## Finding the biaxial strain in the (0001) plane at which Li2TaNbO6 (R-3) reaches a given minimum direct gap

The target is a minimum direct gap of 3.105 eV for Li2TaNbO6 (R-3), with a tolerance of 0.006 eV. The setting to be varied is the biaxial strain in the (0001) plane. All runs use PBEsol in CP2K. Only the settings -2.4, -1.2, 0, +1.2 and +2.4 % can be computed. Values between them are not available.

The first setting is 0 %. It gives 3.067 eV. The result lies too low. A single run cannot tell us the direction. A second run at -2.4 % gives 3.120 eV. The last two runs define a straight line. It meets the target at roughly -1.7 %. The closest setting available is -1.2 %, with a result of 3.104 eV. That value falls within the tolerance, and the search stops here.